**Finding a crystal with a set effective hole mass among crystals that contain boron**

There are 10 candidates, all crystals that contain boron. The goal is an effective hole mass of 0.78 mₑ, with a tolerance of 0.07 mₑ. Calculations use PBE in VASP 6.6.1, one crystal at a time. Earlier calculations give the band gap of each candidate:

```json
[
  {"candidate": "GaInB2N4", "structure": "R3m", "band gap (eV)": 0.64},
  {"candidate": "Al4InBN6", "structure": "P3m1", "band gap (eV)": 1.26},
  {"candidate": "Al2BN3", "structure": "Immm", "band gap (eV)": 2.29},
  {"candidate": "Al5BN6", "structure": "P3m1", "band gap (eV)": 4.01},
  {"candidate": "AuBS2", "structure": "I-42d", "band gap (eV)": 1.31},
  {"candidate": "ZrZnB2O6", "structure": "R-3", "band gap (eV)": 4.04},
  {"candidate": "Cs4Ga3BSe12", "structure": "P1", "band gap (eV)": 1.61},
  {"candidate": "Y3Al2BN6", "structure": "P3m1", "band gap (eV)": 1.66},
  {"candidate": "MgZrB2O6", "structure": "R-3", "band gap (eV)": 4.23},
  {"candidate": "Al3B3PN5", "structure": "P3m1", "band gap (eV)": 0.36}
]
```

Earlier results for crystals that contain boron show a trend. Those with a larger band gap mostly have a larger effective hole mass. This guides the choice. The first candidate is Al2BN3. Its effective hole mass comes out at 0.59 mₑ. Too low. Al5BN6, with a larger band gap of 4.01 eV, comes next. It yields 0.83 mₑ. This is the crystal that was looked for. The search took two runs.